### Finding among crystals that contain carbon a crystal with a given band gap

To find which of 8 crystals that contain carbon reaches a band gap of 5.4 eV within 0.1 eV, the candidates are calculated in turn with vdW-DF-cx in VASP. Before these calculations, the structures had been relaxed with a different method, rVV10. The search is guided by the mean atomic mass, which is known for each candidate and listed here.

| candidate | mean atomic mass (u) |
|---|---|
| H4CN2O (P2_12_12) | 7.51 |
| Pb2Te5SeC (P3m1) | 127.04 |
| H4CSN2 (P2_12_12) | 9.51 |
| H6Se4C13 (P-1) | 20.79 |
| Ge2Te5SeC (P3m1) | 97.14 |
| Te4H6C13 (P-1) | 29.24 |
| TeH4CN2 (P2_12_12) | 21.46 |
| H4SeCN2 (P2_12_12) | 15.38 |

Among crystals that contain carbon, a higher mean atomic mass has mostly gone with a smaller band gap in earlier results. This trend guides the choice of candidates.

1. The first candidate is H4SeCN2, with a calculated band gap of 2.6 eV.
2. Since the value is too low, a candidate with a lower mean atomic mass is chosen next. This is H4CN2O, whose mean atomic mass is 7.51 u, and its result is 5.4 eV.

With this result inside the tolerance, the crystal is identified, and the workflow stops after two runs.